This section determines the biaxial strain in the (0001) plane at which LiScS2 (P3m1) has a minimum direct gap of 1.633 eV, to within 0.020 eV, using LDA calculations in VASP 6.6.1. The crystal structures were relaxed beforehand with a different method, PBE+D3(BJ). Only a fixed set of settings could be run, namely -1, 0, +1 and +2 %.

At 0 %, the first calculation yielded 1.398 eV.
The value was too low. Since one run alone does not indicate the direction, a second run followed at +1 %, giving 1.533 eV.
From a straight line through the previous two runs, I estimated about +1.7 %. The nearest setting available was +2 %, where the value came out as 1.626 eV.
This is within the tolerance, so the search ended there after three runs.